### Which of the crystals that contain calcium has the minimum direct gap we need

My goal was to find, among 10 crystals that contain calcium, one whose minimum direct gap comes to 4.362 eV within 0.100 eV. I ran PBEsol+D3(BJ) calculations in SIESTA 5.4.2 for one candidate at a time. From earlier calculations, the mean nearest-neighbour distance of each candidate is already known:

| candidate | mean nearest-neighbour distance (Å) |
|---|---|
| BaCaC2O6 (R-3m) | 1.563 |
| Ca2In2O5 (Ima2) | 2.125 |
| CaO (rock salt) | 2.366 |
| CaCd2P2 (P-3m1) | 2.649 |
| CaSi6N8 (Imm2) | 1.767 |
| CaCdS2O8 (Amm2) | 1.631 |
| Ca2ZnN2 (I4/mmm) | 2.041 |
| Ca2MgO3 (P-3m1) | 2.264 |
| SrCa2P2O8 (R-3m) | 1.741 |
| CaMg2Bi2 (P-3m1) | 2.963 |

I chose with one rule in mind: for crystals that contain calcium, earlier results show the mean nearest-neighbour distance and the minimum direct gap mostly move in opposite directions, so a larger mean nearest-neighbour distance points to a smaller minimum direct gap. For CaCdS2O8, my first calculation, I got 4.174 eV. As the last result was too low, the search moved to a smaller mean nearest-neighbour distance and took BaCaC2O6 (1.563 Å), giving 4.298 eV. That makes this the crystal I was after, matching 4.362 eV closely enough.